Among 11 crystals of space group I-4m2 that contain ruthenium, we seek one with an elastic constant C11 of 196.16 GPa within 5.00 GPa. The calculations use PBEsol as implemented in the unnamed plane-wave code, one candidate at a time.

The table gives the formation energy of the candidates, taken from earlier calculations.

```
candidate  formation energy (eV/atom)
NbAlAgRu                      -0.0056
TiAgRu2                        0.0604
NbAl2Ru                       -0.3502
TiPtRuSi2                     -0.6706
TaAl2Ru                       -0.3230
ZrPtRuSi2                     -0.9171
HfPdRuSi2                     -0.7551
HfPtRuSi2                     -0.8321
Cu2AgRu                        0.4618
TiCuAgRu                      -0.1114
TiGaAgRu                      -0.2476
```

The choice of candidates follows a trend in earlier results for crystals of space group I-4m2 that contain ruthenium. There, a higher formation energy mostly comes with a lower elastic constant C11.

Our first candidate, TiCuAgRu, yields 238.94 GPa. This exceeds the target. The next candidate has a higher formation energy. We choose Cu2AgRu, with 0.4618 eV/atom, which yields 194.69 GPa. It matches 196.16 GPa within the tolerance. The search ends after two runs.